Which of 8 crystals of the NiAs type has an elastic constant C12 of 155.78 GPa, within 3.00 GPa? To answer this, the candidates are calculated one at a time with PBE in VASP. For each candidate, the formation energy is already known from earlier calculations. The following table gives these values.

| candidate | formation energy (eV/atom) |
|---|---|
| NbCu | 0.5801 |
| TiCu | 0.3414 |
| TcN | 0.0759 |
| AuHg | 0.0026 |
| TiAs | −0.9111 |
| PtBi | −0.2716 |
| FeSe | −0.0865 |
| PtSb | −0.4127 |

The choice is guided by earlier results. For crystals of the NiAs type, those with a higher formation energy mostly show a higher elastic constant C12. The first candidate is AuHg. Its elastic constant C12 comes out as 59.05 GPa. This is too low. So the next candidate should have a higher formation energy. It is NbCu, with a formation energy of 0.5801 eV/atom. It gives 154.96 GPa. So this crystal meets the target of 155.78 GPa. The search stops.